**Search for the biaxial strain in the (001) plane that gives TiGeO4 (P-42_1m) a target volume per atom**

The question is at which biaxial strain in the (001) plane the volume per atom of TiGeO4 (P-42_1m) reaches 9.856 Å³, within 0.010 Å³. Calculations with CHGNet 0.3.0+D3(BJ) in the chgnet package answer it. Calculations can be performed at -2.25, -1.5, -0.75 and 0 % and at no other setting.

Run 1: 0 %. Result: 10.047 Å³. Status: the value is too high. Known relation: stretching a crystal usually gives it more volume. Next setting: −0.75 %. Result: 9.953 Å³. By a straight line through the last two points, the target lies near −1.52 %. −1.5 % is the nearest setting available. It yields 9.859 Å³. At −1.5 % the value is 9.859 Å³. This is close enough to 9.856 Å³. In total, three runs were made.